To find the biaxial strain in the (100) plane that brings the mean nearest-neighbour distance of ZrHfNbN3 (Imm2) to 2.2433 Å (tolerance 0.0010 Å), we ran a series of PBE calculations in Quantum ESPRESSO 7.5. Only the settings 0, +0.75, +1.5 and +2.25 % are accessible in the present set of runs.

We started at 0 %, which gives 2.2346 Å. At this stage the result was too low. It is known that stretching a crystal usually moves its atoms apart, so +1.5 % was chosen next, giving 2.2495 Å.

A straight line through the last two runs reaches the target at about +0.88 %. The nearest available setting, +0.75 %, gives 2.2428 Å. No further settings were tried, as this value falls within the tolerance. The search thus required three runs.